Task: among 13 crystals of three elements, find one with an effective hole mass of 0.44 mₑ, within 0.05 mₑ. Each candidate is calculated separately with GLLB-SC in GPAW. Structures were not relaxed with the method used here but earlier, with PBEsol. Before starting, look at the minimum direct gap of the candidates, which earlier calculations provide:

| candidate | structure | minimum direct gap (eV) |
|---|---|---|
| Sr2PBr | R-3m | 3.42 |
| AlBP2 | R3m | 2.00 |
| AlBAs2 | P3m1 | 0.66 |
| ZnHgS2 | P3m1 | 1.35 |
| Si3GeO8 | Pmmm | 6.46 |
| ZrSi2C3 | P6_3mc | 1.52 |
| Li9P2N | R-3m | 2.94 |
| BeHgS2 | R3m | 1.92 |
| SiGeO4 | C222_1 | 7.71 |
| Ca2ZnN2 | I4/mmm | 2.51 |
| BaCa2Sb2 | P-3m1 | 2.77 |
| LiGaO2 | Pna2_1 | 6.06 |
| Al3GaSb4 | P-43m | 1.11 |

For crystals of three elements, the minimum direct gap and the effective hole mass mostly rise together in earlier results, with a larger minimum direct gap going with a larger effective hole mass. The choice below follows this.

Starting with LiGaO2, the result is 1.31 mₑ. Since the result is too high, we pick a crystal with a smaller minimum direct gap, namely Li9P2N (2.94 eV), and get 1.07 mₑ. Too high. A smaller minimum direct gap is needed, so Al3GaSb4 (1.11 eV) is next, giving 0.17 mₑ. The last two results, joined by a straight line, point to a minimum direct gap of about 1.66 eV. Of those left, ZrSi2C3 with 1.52 eV is nearest. It yields 0.43 mₑ. Here the search ends, since this is the crystal we wanted.